Target: an elastic constant C44 of 181.67 GPa, with a tolerance of 6.00 GPa. Candidates: 10 crystals that contain niobium. Each is calculated in turn with PET-OMAD-S in UPET 0.3.1.

Earlier calculations give the following values of volume per atom for the candidates:

| candidate | structure | volume per atom (Å³) |
|---|---|---|
| ZrNbWC3 | P3m1 | 11.220 |
| TaNb2N3 | R32 | 10.660 |
| ZrTa3Nb4N8 | P3m1 | 10.586 |
| Sc3NbN4 | Pm-3m | 10.766 |
| NbAlIr2 | P4/mmm | 14.484 |
| Zr2HfNbN4 | P-6m2 | 11.284 |
| Ta2Nb | CdI2 type | 17.647 |
| TaNb2WP4 | R3m | 15.880 |
| HfNbC | R3m | 14.945 |
| TaNbSi2 | R-3m | 16.586 |

For crystals that contain niobium, earlier results show that the elastic constant C44 is mostly lower where the volume per atom is larger. We let this guide the search.

First up is Zr2HfNbN4, which gives 132.61 GPa. Because the result is too low, ZrTa3Nb4N8 is calculated next. Its volume per atom of 10.586 Å³ is smaller, and it yields 179.03 GPa. This crystal meets the target, and the search ends after two runs.